## Which of the crystals that contain aluminium has the wanted effective hole mass

Here the question is which of 14 crystals that contain aluminium gives an effective hole mass of 1.545 mₑ. A deviation of 0.060 mₑ is allowed. The effective hole mass is calculated candidate by candidate, using LAK in VASP 6.6.1. A separate method was used for the structures. They were relaxed with PBE first.

The band gap of every candidate is known from earlier calculations. Here they are.

```
candidate     structure  band gap (eV)
AlInO3             R-3c           2.85
Al4SbAs2P            Cm           1.51
LuAlN2         I4_1/amd           2.09
AlGaO3              R3c           4.65
Al3Ga3AsP5         Pmm2           2.11
AlInCu2O4          P2/m           1.39
ScAl2InN4           I-4           3.22
Al4In4P7N            Cm           0.52
La2ScAl3O9         Cmmm           2.66
Al4Sb3As          P-43m           1.26
Al2In2Sb2AsP       Pmm2           0.73
Al3GaSb2As2        Fmm2           1.08
Al5AsP4             R3m           2.03
Al2GaBN4             Pm           4.45
```

Earlier results for crystals that contain aluminium show a trend. Those with a larger band gap mostly have a larger effective hole mass. This guides the choice.

The first candidate is Al3GaSb2As2. Its effective hole mass comes out at 0.196 mₑ. Too low. The next candidate needs a larger band gap. That is Al2GaBN4, at 4.45 eV. Its result is 0.764 mₑ. The value falls short. So the search moves to a larger band gap. Next is AlGaO3, with 4.65 eV. It yields 1.570 mₑ. This is the crystal we were looking for.